Among 14 crystals that contain aluminium, the one sought has a transverse speed of sound of 1.293 km/s, allowing 0.090 km/s. Its transverse speed of sound is obtained candidate by candidate with MACE-MPA-0 in MACE 0.3.16. Each candidate's mean nearest-neighbour distance, taken from earlier calculations, is shown in the following table.

```
candidate                  mean nearest-neighbour distance (Å)
Al2CuRh2 (P3m1)                                           2.48
AlW2 (Fmmm)                                               2.66
Al2SbAs (P3m1)                                            2.53
TiAl2Co (P4/mmm)                                          2.57
Al8Cu3Ru (C2)                                             2.52
NbAlO4 (Pbcn)                                             1.90
AlGaCu2O4 (P-3m1)                                         1.90
AlIn2Bi3 (P3m1)                                           2.86
AlCuTe2 (R3m)                                             2.60
AlInCu2O5 (P6_3/mmc)                                      1.97
MgAlInO4 (R3m)                                            1.96
AlBiO3 (cubic perovskite)                                 2.06
Al3GaSb2As2 (Amm2)                                        2.55
LaAl2BiO6 (R3)                                            2.02
```

In earlier results for crystals that contain aluminium, crystals whose mean nearest-neighbour distance is larger mostly had a lower transverse speed of sound. The search follows this rule within the family. Al3GaSb2As2 comes first. Its transverse speed of sound is 2.575 km/s. Too high a value calls for a larger mean nearest-neighbour distance. The candidate AlIn2Bi3, with 2.86 Å, is calculated next and gives 1.305 km/s. This crystal matches the target of 1.293 km/s and is the one that was looked for. The search ends after two runs.